**Which of the crystals of space group R3m that contain sulfur has the wanted elastic constant C13?**

The aim here is to find, among 11 crystals of space group R3m that contain sulfur, one with an elastic constant C13 of 33.01 GPa to within 0.60 GPa. Each candidate is calculated in turn using PET-OMat-S in UPET 0.3.1. From earlier calculations, we have the following values of volume per atom for the candidates.

\begin{tabular}{lr}
\hline
candidate & volume per atom (Å³) \\
\hline
ZnCd7Te4S4 & 30.233 \\
ZnBe3SeS3 & 16.590 \\
Hg5TeSe2S2 & 30.447 \\
ZnBe3Se2S2 & 17.341 \\
MnAlSbS & 25.848 \\
Cd5Hg2TeS6 & 27.697 \\
Zn2Hg6Te6SeS & 32.862 \\
CuSbS2 & 22.618 \\
BaSnS3 & 26.326 \\
Mg2Pb3Se2S3 & 24.337 \\
Cd2TeS & 31.044 \\
\hline
\end{tabular}

Earlier work on crystals of space group R3m that contain sulfur suggests a helpful rule for them: where the volume per atom is larger, the elastic constant C13 is mostly lower. This guides the choice.

The search opens with Zn2Hg6Te6SeS, and its elastic constant C13 is 22.26 GPa. Since the result is below the target, the next candidate should have a smaller volume per atom. We pick Cd5Hg2TeS6 (27.697 Å³), which gives 32.88 GPa. That settles it: this is the crystal the search set out to find.